Searching among cadmium-doped crystals for a chosen substitution energy

Among 14 cadmium-doped crystals, the search is for a crystal with a substitution energy of 1.249 eV, allowing 0.300 eV. Each candidate's substitution energy is computed in turn with LDA in VASP 6.6.1.

For each candidate, the distance to the site's neighbours is already known from previous calculations:

```json
[
  {"candidate": "Al2SbAs", "crystal structure": "R3m", "defect": "Cd-doped, cell of 28 atoms", "mean distance to neighbours (Å)": 2.651},
  {"candidate": "LiZrSiP", "crystal structure": "P4/nmm", "defect": "Cd-doped, cell of 32 atoms", "mean distance to neighbours (Å)": 2.563},
  {"candidate": "Al2AsP", "crystal structure": "P3m1", "defect": "Cd-doped, cell of 36 atoms", "mean distance to neighbours (Å)": 2.555},
  {"candidate": "ScIn3O6", "crystal structure": "R3", "defect": "Cd-doped, cell of 40 atoms", "mean distance to neighbours (Å)": 2.249},
  {"candidate": "AlIn3O6", "crystal structure": "R3", "defect": "Cd-doped, cell of 40 atoms", "mean distance to neighbours (Å)": 2.252},
  {"candidate": "Ga3InO6", "crystal structure": "R3", "defect": "Cd-doped, cell of 40 atoms", "mean distance to neighbours (Å)": 2.206},
  {"candidate": "Li", "crystal structure": "hcp", "defect": "Cd-doped, cell of 48 atoms", "mean distance to neighbours (Å)": 2.908},
  {"candidate": "Al5GaPN5", "crystal structure": "P3m1", "defect": "Cd-doped, cell of 36 atoms", "mean distance to neighbours (Å)": 2.194},
  {"candidate": "AlN", "crystal structure": "wurtzite", "defect": "Cd-doped, cell of 36 atoms", "mean distance to neighbours (Å)": 2.146},
  {"candidate": "BaMg14Ga", "crystal structure": "Amm2", "defect": "Cd-doped, cell of 32 atoms", "mean distance to neighbours (Å)": 3.142},
  {"candidate": "In5BN6", "crystal structure": "P31m", "defect": "Cd-doped, cell of 36 atoms", "mean distance to neighbours (Å)": 2.281},
  {"candidate": "LiAlO2", "crystal structure": "R-3m", "defect": "Cd-doped, cell of 64 atoms", "mean distance to neighbours (Å)": 2.270},
  {"candidate": "TiAlRu2", "crystal structure": "Heusler", "defect": "Cd-doped, cell of 32 atoms", "mean distance to neighbours (Å)": 2.670},
  {"candidate": "AlCu6Ir", "crystal structure": "R-3m", "defect": "Cd-doped, cell of 32 atoms", "mean distance to neighbours (Å)": 2.552}
]
```

Previous results for cadmium-doped crystals reveal that the distance to the site's neighbours and the substitution energy tend to move in opposite directions, those with a larger distance to the site's neighbours mostly having a lower substitution energy. This helps to narrow the search. Beginning with Cd-doped Ga3InO6, the substitution energy is found to be 4.119 eV. Since the value is too high, the next candidate should have a larger distance to the site's neighbours. Cd-doped LiZrSiP, with 2.563 Å, gives 1.491 eV. That matches the target of 1.249 eV, so this crystal is the one being looked for.